Among 9 films that contain nitrogen, the search is for a crystal with an electron affinity of 3.953 eV, allowing 0.030 eV. Each candidate's electron affinity is computed in turn with revPBE in GPAW 26.7.0. Before these calculations, the structures were relaxed with a different method, PBE. The following table gives the band gap for every candidate, taken from earlier calculations.

```json
[
  {"candidate": "MgSiN2(100)", "crystal structure": "Pna2_1", "film": "13.3 Å", "band gap (eV)": 2.26},
  {"candidate": "AlGaAsN(11-20)", "crystal structure": "R3m", "film": "5.3 Å", "band gap (eV)": 0.57},
  {"candidate": "Si3N4(0001)", "crystal structure": "P6_3/m", "film": "4.4 Å", "band gap (eV)": 1.24},
  {"candidate": "AlGa2P2N(100)", "crystal structure": "Imm2", "film": "3.6 Å", "band gap (eV)": 1.19},
  {"candidate": "GaInAsN(11-20)", "crystal structure": "P3m1", "film": "5.6 Å", "band gap (eV)": 0.29},
  {"candidate": "AlGa2N3(010)", "crystal structure": "Imm2", "film": "19.1 Å", "band gap (eV)": 2.09},
  {"candidate": "Ga4AsP2N(100)", "crystal structure": "–", "film": "8 Å, N at the surface", "band gap (eV)": 1.41},
  {"candidate": "ZnGeN2(010)", "crystal structure": "Pna2_1", "film": "9.7 Å", "band gap (eV)": 1.57},
  {"candidate": "BN(11-20)", "crystal structure": "wurtzite", "film": "3.8 Å", "band gap (eV)": 2.23}
]
```

The choice of candidates is guided by a trend seen in earlier results for films that contain nitrogen, in which a larger band gap is mostly accompanied by a smaller electron affinity.

Beginning with MgSiN2(100), the electron affinity is found to be 2.388 eV.

The result falls short of the target, and the search turns to a smaller band gap. The choice is AlGaAsN(11-20), at 0.57 eV, which yields 4.067 eV.

The last result lies above the target, which points to a crystal with a larger band gap. AlGa2P2N(100), at 1.19 eV, produces 3.941 eV.

With this value close to 3.953 eV, the search has found its crystal after three runs.